The task was to find the biaxial strain in the (110) plane that brought the band gap of Zr2SiGeO8 (I-4) to 3.66 eV, within 0.01 eV. Each run was a PBEsol calculation done in Quantum ESPRESSO. All structures had been relaxed with PBE before we ran the calculations described here. We could only run calculations at -1.5, 0, +1.5 and +3 %, so we limited the search to these settings.

Our first run was at 0 %. It gave 3.93 eV. The value was above the target, but a single run did not show the direction to move in. We tried -1.5 % next and got 3.94 eV. The last step went the wrong way, so we moved to the other side, to +3 %. It gave 3.66 eV. That result fell within the tolerance of the target, and we ended the search after three runs.

Here are all of the runs from this walkthrough, listed in the order they were made.

<table>
<tr><th>strain (%)</th><th>band gap (eV)</th></tr>
<tr><td>0</td><td>3.93</td></tr>
<tr><td>-1.5</td><td>3.94</td></tr>
<tr><td>3</td><td>3.66</td></tr>
</table>